Runs with PBE in VASP were carried out on Hf3Al3C5 (P6_3/mmc) to find the pressure that gives a lattice parameter a of 3.2996 Å, within 0.0010 Å. For this question, results can be obtained at 0, 2, 4 and 6 GPa only.

A first run was made at 0 GPa, giving 3.3282 Å. The result so far is too high. Given that pressure usually shortens the lattice parameters, the appropriate next setting is 4 GPa, and the value obtained with it is 3.3092 Å.

Drawing a straight line through the last two results gives about 6.0 GPa for the target. At 6 GPa, the nearest setting available, 3.3001 Å was found. The tolerance is met, so the search is ended here.